Using the unnamed code and rVV10, the formation energy of 17 crystals that contain boron is calculated candidate by candidate until one reaches 0.205 eV/atom within 0.050 eV/atom. Before starting, we collect the mean nearest-neighbour distance of each candidate from earlier calculations in a table.

```
candidate    structure  mean nearest-neighbour distance (Å)
AlB5N6           P-6m2                               1.5315
InB2N3            C2/m                               1.5653
AlB5As2N4         P3m1                               1.7770
AlBAs2            P3m1                               2.2422
B3SbN4            Imm2                               1.4890
AlB5As6          P-62m                               2.0080
GaBPN            P-6m2                               1.8617
LiInAu2B4C4      P-3m1                               1.9512
AlB5Sb2N4         P3m1                               1.8659
Al4B2Sb3N3        P3m1                               2.0721
B3SbN4           P-6m2                               1.7400
AlB5P2N4          P3m1                               1.6844
AlB2PN2             Cm                               1.6021
AlB2P3            Amm2                               1.9278
ScBN2             C2/m                               1.6550
In2B4AsN5           Cm                               1.6317
Zn3BN3          P4/mmm                               1.7676
```

Earlier results for crystals that contain boron show that those with a larger mean nearest-neighbour distance mostly have a higher formation energy. This guides the choice of the next candidate.

The first candidate is AlB2P3, whose formation energy comes out as 0.049 eV/atom. Too low, then. Next is LiInAu2B4C4, whose mean nearest-neighbour distance of 1.9512 Å is larger, and it yields 0.189 eV/atom. Here we have found the crystal in question, and no further run is needed.